One of 14 crystals that contain titanium is to be identified whose elastic constant C13 comes to 223.7 GPa, within 6.0 GPa. The candidates are calculated in turn with MACE-MPA-0 in MACE 0.3.16. For each candidate, the table below gives the volume per atom obtained in previous calculations.

```
candidate	structure	volume per atom (Å³)
BaSrHfTiO6	P4_2/mmc	13.6
TiTaRu2	P4/mmm	15.2
Sc2TiSbO6	R3	12.5
Ti3AlO6	R3	10.2
HfTi2Ta2N5	R3m	10.5
Ti2AlCu	I4/mmm	15.4
HfTiPb2O6	P4mm	14.0
Ti2TaNbC4	P4/mmm	10.7
Ti5AlRuC3	R3m	12.7
TiZnAg2O4	P-3m1	12.8
TiNiSi2	P4/mmm	12.5
Ti2V2WC5	R-3m	9.7
HfTi2C2	P6_3/mmc	13.6
TiNbPC	P4/mmm	12.8
```

Within crystals that contain titanium, those with a larger volume per atom have in earlier results mostly shown a lower elastic constant C13. The next candidate is chosen with this in mind. The search begins with HfTiPb2O6. Its elastic constant C13 is 80.4 GPa. Being below the target, the result points to a crystal with a smaller volume per atom. For Ti3AlO6, with 10.2 Å³, the calculation gives 162.6 GPa. The value lies below the target. Choosing a smaller volume per atom, the next candidate is Ti2V2WC5 at 9.7 Å³, giving 225.8 GPa. Since this crystal matches the target of 223.7 GPa, the search concludes with it.